The task is to find the pressure at which CF4 (C2/c) has a refractive index at 589 nm with excitons of 1.40, within 0.01. I use HSE06+BSE calculations in VASP for it. I relaxed the crystal structures beforehand with HSE06+D3, a different method from the one behind these values. I can run the calculations at 0, 2, 4, 6 and 8 GPa and at no other settings.

The first result, at 6 GPa, is 1.42.

That is too high, and one run does not tell me which way to go, so I make a second run at 8 GPa. It gives 1.43.

A straight line through the last two results points to about 2.0 GPa. I run 2 GPa, the closest setting available, and it gives 1.38.

From the last two runs, a linear estimate gives about 4.4 GPa. The nearest available setting is 4 GPa, and there I get 1.40.

That is within the tolerance, and the search stops here.